My question here is simple: what biaxial strain in the (10-10) plane brings the mean nearest-neighbour distance of LaYO3 (P3m1) to 2.3247 Å, give or take 0.0006 Å? To find out, I ran SevenNet-l3i5+D3(BJ) calculations in SevenNet. The settings available to me were limited to -1.5, -1, -0.5 and 0 %.

My first run, at 0 %, gives 2.3364 Å. So far the value was too high. It is well established that stretching a crystal usually moves its atoms apart, so the next setting to try was -1 %, and it gave 2.3292 Å.

The linear estimate from the last two runs is about -1.63 %. The nearest setting I can use is -1.5 %, which gives 2.3249 Å. Since this is within the tolerance, there was no need for another run.